Search for the share of Ge replaced by Ga that yields a target lattice parameter a in NiPdGe2 (P2_1/m)

For NiPdGe2 (P2_1/m), the share of Ge replaced by Ga yielding a lattice parameter a of 5.6686 Å to within 0.0020 Å is sought. SevenNet-0 calculations with SevenNet are used for this purpose. The accessible settings were limited to 0, 6.25, 12.5 and 25 %, and no intermediate values were considered.

At 0 %, a value of 5.6528 Å is obtained. The value from the first run at an extreme setting was found to be too low, which left settings on one side only. 12.5 % was taken next and gave 5.6692 Å. The tolerance is therefore satisfied, and the search was completed after two runs.